Which of 12 crystals of space group Fm-3m has a minimum direct gap of 5.983 eV, within 0.200 eV? To answer this, the candidates are calculated one at a time with AM05 in Quantum ESPRESSO 7.5. All structures had first been relaxed with r2SCAN.

The table lists each candidate with its mean atomic mass, which is already known.

| candidate | mean atomic mass (u) |
|---|---|
| Ca2ZrHfO6 | 44.59 |
| Na3GaF6 | 25.27 |
| Na3TlF6 | 38.73 |
| La2ScInO6 | 53.36 |
| ZrHfPb2O6 | 78.01 |
| La2ScAlO6 | 44.58 |
| La2ScGaO6 | 48.85 |
| Na3YF6 | 27.19 |
| Cs3Bi | 151.93 |
| Mg2ZrHfO6 | 41.43 |
| Na3ScF6 | 22.79 |
| BaSrHf2O6 | 67.79 |

Earlier results for crystals of space group Fm-3m show that those with a higher mean atomic mass mostly have a smaller minimum direct gap. This guides the choice. The first calculation is for BaSrHf2O6. Its minimum direct gap is 3.698 eV. This lies below the target. A crystal with a lower mean atomic mass is tried next: Na3ScF6, at 22.79 u. The result is 5.866 eV. The value is close enough to 5.983 eV. This crystal is therefore the answer.